Which of 11 films that contain gallium has an ionisation energy of 6.9 eV, within 0.1 eV? To find out, the ionisation energy was calculated for one candidate after another with HSE06@PBE in GPAW 26.7.0. Before these calculations, the structures were relaxed using a different method, PBE.

The table below lists the band gap of each candidate, taken from earlier calculations.

```json
[
  {"candidate": "Al2GaSbAs2(010)", "crystal structure": "–", "film": "12 Å, Sb at the surface", "band gap (eV)": 1.16},
  {"candidate": "AlGa2InP4(010)", "crystal structure": "Cm", "film": "7.9 Å", "band gap (eV)": 2.43},
  {"candidate": "AlGa2SbAs2(010)", "crystal structure": "Cm", "film": "6.3 Å", "band gap (eV)": 0.81},
  {"candidate": "GaAlAs2(100)", "crystal structure": "P-4m2", "film": "18.3 Å", "band gap (eV)": 1.60},
  {"candidate": "Al4GaAsP4(010)", "crystal structure": "Cm", "film": "7.9 Å", "band gap (eV)": 2.09},
  {"candidate": "Ga2InN3(100)", "crystal structure": "Cmc2_1", "film": "5.0 Å", "band gap (eV)": 2.10},
  {"candidate": "Ga2S3(010)", "crystal structure": "Cc", "film": "9.8 Å", "band gap (eV)": 2.81},
  {"candidate": "GaInAsP(11-20)", "crystal structure": "P3m1", "film": "8.3 Å", "band gap (eV)": 1.96},
  {"candidate": "Al3GaAs3P(010)", "crystal structure": "Cm", "film": "6.0 Å", "band gap (eV)": 1.00},
  {"candidate": "GaAlP2(100)", "crystal structure": "P-4m2", "film": "17.5 Å", "band gap (eV)": 1.87},
  {"candidate": "AlGa4P5(100)", "crystal structure": "I-4", "film": "17.4 Å", "band gap (eV)": 1.86}
]
```

For films that contain gallium, earlier results suggest that a larger band gap usually goes with a higher ionisation energy. This trend helped to decide which candidate to try next.

I began with AlGa4P5(100), which gives 5.0 eV. As this is too low, a crystal with a larger band gap was needed, and AlGa2InP4(010), at 2.43 eV, gives 6.0 eV. Since the result is too low, I moved to Ga2S3(010), whose band gap is larger at 2.81 eV, and this gives 6.9 eV. This is within the tolerance, so this crystal is the one that was being looked for.